This search looks for the biaxial strain in the (0001) plane that gives C (R-3m) a density of 2.259 g/cm³, within 0.008 g/cm³. All runs use rev-vdW-DF2 in VASP. Only a fixed set of settings is available for runs, namely -3, -2, -1 and 0 %.

We start at 0 % and get 2.213 g/cm³. The value so far is too low. Since stretching a crystal usually lowers its density, the next setting to try is -1 %, and it gives 2.263 g/cm³.

That lands within the tolerance, so we are done after two runs. For reference, interpolation between the runs gives about -0.92 % for exactly 2.259 g/cm³.